This entry seeks a crystal with an ionisation energy of 3.58 eV, within 0.10 eV, among 11 films that contain silicon. Each candidate is calculated in turn with PW91, using SIESTA 5.4.2. The crystal structures had previously been relaxed with PBEsol.

The following table gives, for each candidate, the band gap as found in earlier calculations.

| candidate | crystal structure | film | band gap (eV) |
|---|---|---|---|
| HfNiSi(110) | half-Heusler | 4.0 Å | 0.260 |
| Si4SbN3O2(110) | – | 9 Å, Sb at the surface | 0.680 |
| Si3GeSn2(100) | I-4m2 | 8.3 Å, H-capped | 0.952 |
| Al2Si2O7(001) | – | 9 Å, Al at the surface | 4.853 |
| Si3C(100) | Pmn2_1 | 6.7 Å | 0.168 |
| AlInSi2O7(001) | – | 9 Å, In at the surface | 2.194 |
| Si4AsN3O2(110) | – | 9 Å, As at the surface | 0.872 |
| In2Si2O7(110) | C2/m | 5.2 Å | 2.063 |
| SiO2(0001) | P3_221 | 9.1 Å | 3.811 |
| Si7Sn(010) | Cmm2 | 19.0 Å, H-capped | 0.373 |
| SiGeO4(001) | P2_1 | 21.1 Å | 2.663 |

In earlier results for films that contain silicon, those with a larger band gap have mostly shown a higher ionisation energy. The search makes use of this. SiO2(0001) is taken first. Its ionisation energy is 8.45 eV. The result exceeds the target. The next candidate is therefore HfNiSi(110), whose band gap is smaller at 0.260 eV, and it yields 3.59 eV. The result falls within the tolerance of the target, so this is the crystal being sought.